# Adjusting pressure to set the melting point of ReB2 (P6_3/mmc)

This search determines the pressure that brings the melting point of ReB2 (P6_3/mmc) to 2641.0 K, within 6.0 K. Calculations use r2SCAN and are performed in VASP 6.6.1. Melting points come from a machine-learned potential, with a correction to r2SCAN. Runs are available only at the following settings: 0, 1.5, 3 and 6 GPa.

The initial calculation at 6 GPa yields 2671.2 K. The first run used a setting at one end of the available range and gave a value above the target. Only settings on one side remain. The next run uses 1.5 GPa and gives 2605.8 K.

A straight line through the last two runs reaches the target at about 3.9 GPa. The nearest available setting is 3 GPa, which gives 2639.5 K. This is within the tolerance, and the search ends.